The goal is an in-plane stress of −0.593 GPa for GaFe3 (Cu3Au type), within 0.100 GPa. We vary the biaxial strain in the (001) plane and calculate with MACE-MPA-0 in MACE. Calculations are available only at -1.5, -0.75, +0.75 and +1.5 %.

The first run, at +0.75 %, gives 0.485 GPa. Because more stretching needs more tensile stress, a result that is too high points to −0.75 %. That setting gives −0.636 GPa. The result lies within the tolerance. The search ends after two runs.